Picking one of the crystals of three elements by its transverse speed of sound

Among 9 crystals of three elements, I looked for one with a transverse speed of sound of 4.32 km/s to within 0.10 km/s. The calculations were done with PBEsol in VASP 6.6.1, one candidate at a time. For reference, these are the mean nearest-neighbour distances of the candidates, known from earlier calculations:

| candidate | structure | mean nearest-neighbour distance (Å) |
|---|---|---|
| CaSn2Pb | P4/mmm | 3.36 |
| HfSi5N8 | F-43m | 1.86 |
| Hf2AlRu3 | P-3m1 | 2.65 |
| HfTa3B8 | P6/mmm | 2.00 |
| CsNaI2 | P4/mmm | 3.61 |
| MoTeO6 | P4mm | 1.85 |
| MoSiC2 | P6_3mc | 1.93 |
| In3As2N | I-4m2 | 2.43 |
| Al3Ni2Rh | P-3m1 | 2.50 |

Earlier results for crystals of three elements show that those with a larger mean nearest-neighbour distance mostly have a lower transverse speed of sound, so I used that to guide the choice.

Starting with In3As2N, the result was 2.15 km/s. The result lies below the target. The next candidate was MoTeO6, with a smaller mean nearest-neighbour distance of 1.85 Å, and it gave 4.76 km/s. A straight line through the last two results puts the target at a mean nearest-neighbour distance of about 1.95 Å. Of the candidates left, MoSiC2 comes nearest, at 1.93 Å, and it gave 4.38 km/s. Since that is close enough to 4.32 km/s, this crystal is the one the search was meant to find, and the search ends after three runs.